The question here is at which thickness of a film with (10-10) faces the mean nearest-neighbour distance of FeNi (R-3m) reaches 2.4096 Å, within 0.0007 Å. I answered it with PBE calculations in VASP 6.6.1. Keep in mind that we can run it at 3.6, 4.4, 5.1 and 5.8 Å, and at no other setting.

I started at 5.8 Å, which gave 2.4494 Å. The first run was at one end of the available settings, and its result came out too high. That leaves only the settings on one side, so the next run used 4.4 Å, which gives 2.4093 Å. With 2.4093 Å at 4.4 Å, the target is met. In all, this took two runs.